The aim is to find the biaxial strain in the (001) plane at which AlNiCuMo (Pmmm) attains a Fermi velocity of 2.595 ×10⁵ m/s, to within 0.007 ×10⁵ m/s. Calculations with PBEsol in VASP provide the answer. Runs are available at -1, -0.5, 0, +0.5 and +1 % and at no other settings.

Starting at 0 %, we find 2.563 ×10⁵ m/s.

The first value is too low, but the way up is not yet clear. A run at +0.5 % gives 2.527 ×10⁵ m/s.

The linear estimate from the last two runs points to about -0.44 %. We run the nearest available setting, -0.5 %, and obtain 2.595 ×10⁵ m/s.

The value now falls within the tolerance, which ends the search after three runs.